We screen 12 crystals of space group C2/m that contain silicon for a formation energy of −0.46 eV/atom, with a tolerance of 0.10 eV/atom. Each calculation uses SevenNet-l3i5 in SevenNet and treats a single candidate. Known values of the mean nearest-neighbour distance, from earlier calculations, are listed for each candidate in the table.

| candidate | mean nearest-neighbour distance (Å) |
|---|---|
| Mg2Si2GeO8 | 1.7236 |
| W2MoSi6 | 2.6058 |
| SiGe4 | 2.4332 |
| Mg5ZnSi2O10 | 1.8134 |
| WMo3Si8 | 2.6043 |
| Lu2Si2O7 | 1.7447 |
| ZrHfCo2Ni2Si4 | 2.3742 |
| Hf3SiGe2N8 | 2.0043 |
| LuYNi4Si4 | 2.4358 |
| SiGeSn2O8 | 1.8887 |
| ZnSiO3 | 1.7799 |
| Y4SiO8 | 2.0471 |

The choice of candidates follows a trend in earlier results for crystals of space group C2/m that contain silicon. There, a larger mean nearest-neighbour distance mostly comes with a higher formation energy. Mg2Si2GeO8 is calculated first. The result is −2.43 eV/atom. Since the value is below the target, we try ZrHfCo2Ni2Si4, with a larger mean nearest-neighbour distance of 2.3742 Å. This gives −0.80 eV/atom. The last two results define a straight line. It meets the target at a mean nearest-neighbour distance of roughly 2.5099 Å. We take LuYNi4Si4 (2.4358 Å), the nearest candidate left, and obtain −0.86 eV/atom. LuYNi4Si4 does not follow the trend. Its result moves away from the target, so the mean nearest-neighbour distance is not the sole guide. The search goes on. Since the value is below the target, we try WMo3Si8, with a larger mean nearest-neighbour distance of 2.6043 Å. This gives −0.48 eV/atom. This crystal is therefore the one sought, and the search ends.